This section describes a search among 10 films that contain magnesium for a surface energy of 0.81 J/m² (tolerance 0.03 J/m²). Candidates were calculated sequentially with PBEsol in VASP 6.6.1. The mean nearest-neighbour distance of each candidate, as known from earlier calculations, is listed in the table below.

```
candidate         crystal structure    film  mean nearest-neighbour distance (Å)
SrMg2(10-10)               P6_3/mmc   5.6 Å                               3.2496
Mg2PtSi(10-10)             P6_3/mmc   3.7 Å                               2.3906
Mg5ZnO6(010)                   Cmmm  12.7 Å                               2.0978
MgSnN2(11-20)                  P3m1   3.4 Å                               1.9589
LaMg2TaO6(11-20)                R-3  11.1 Å                               2.0056
MgBeO2(11-20)                  P3m1   4.5 Å                               1.6607
MgCdSe2(11-20)                 P3m1   8.5 Å                               2.5477
Mg2Pb(10-10)              CdI2 type   8.8 Å                               3.0738
MgFeO2(11-20)                  R-3m   5.9 Å                               1.9983
LiMg7(11-20)                  P-6m2   6.3 Å                               3.0579
```

Earlier results for films that contain magnesium show that those with a larger mean nearest-neighbour distance mostly have a lower surface energy, and this trend was used to guide the choice of candidates. We began with MgFeO2(11-20), obtaining a surface energy of 1.72 J/m². This is too high, so a crystal with a larger mean nearest-neighbour distance was chosen next: SrMg2(10-10), with a mean nearest-neighbour distance of 3.2496 Å. It gives 0.59 J/m². Joining the last two points by a straight line suggests a mean nearest-neighbour distance of roughly 3.0060 Å. We therefore calculated LiMg7(11-20) (3.0579 Å), the closest of those left, obtaining 0.79 J/m². The search thus ends with this crystal, whose value agrees with the target of 0.81 J/m² within the tolerance.